# Finding a crystal with a given effective hole mass among crystals that contain boron

Calculations with r2SCAN (VASP 6.6.1) were run on one candidate after the other to find which of 13 crystals that contain boron has an effective hole mass of 1.232 mₑ, with a tolerance of 0.070 mₑ. Earlier calculations provide the band gap of each candidate, as given in the table below.

```
candidate          band gap (eV)
Al4BP5 (Cm)                  1.5
MgB2H8 (P4_2nm)              5.8
RbZn2BCl2O3 (R32)            4.4
Rb2B2SeS5 (P2_1)             2.4
BP (zinc blende)             1.4
B2PN (Pmn2_1)                0.6
Sc3Al2BN6 (Amm2)             1.2
B3P2N (P3m1)                 1.1
AlGa4BN6 (P3m1)              2.9
KCu2BN2 (I4/mmm)             0.5
GaB2Sb2As (Imm2)             0.6
Al2BAsP2 (P3m1)              0.9
RbBSe3 (P2_1/c)              1.9
```

In earlier results for crystals that contain boron, a larger band gap usually came with a larger effective hole mass. Candidates were selected with this in mind.

To begin, MgB2H8 is taken, giving an effective hole mass of 1.921 mₑ. Too high. A crystal with a smaller band gap is chosen, RbZn2BCl2O3 (4.4 eV), and gives 1.996 mₑ. Contrary to the rule of thumb, the value for RbZn2BCl2O3 lies further from the target, which indicates that the band gap alone does not decide the outcome. As the value is above the target, Rb2B2SeS5 is chosen next for its smaller band gap of 2.4 eV, and it gives 1.475 mₑ. A linear estimate from the last two results places the target near a band gap of 1.5 eV, so Al4BP5, at 1.5 eV the closest among those left, is calculated next. It yields 0.351 mₑ. The linear estimate based on the last two results is a band gap of about 2.2 eV. Of the candidates not yet calculated, RbBSe3 (1.9 eV) lies nearest and yields 1.200 mₑ. The search stops with RbBSe3, which gives 1.200 mₑ and so meets the target.